Exercise: the minimum direct gap of MgZnO2 (P3m1) as a function of the biaxial strain in the (0001) plane

For MgZnO2 (P3m1), we look for the biaxial strain in the (0001) plane at which the minimum direct gap comes to 3.82 eV, allowing a deviation of 0.01 eV. Each run uses GLLB-SC in GPAW. All geometries come from an earlier relaxation with PBE. Calculations are available only at the following settings: 0, +1.2, +2.4 and +3.6 %.

The first run, at 0 %, gives 3.87 eV.

Here the first result is too high, and it came from an extreme setting. That leaves settings on one side only. Taking +1.2 % next, we obtain 3.85 eV.

The direction was right, the distance too short. Going on to +2.4 % yields 3.82 eV.

With this result inside the tolerance, the search ends after three runs.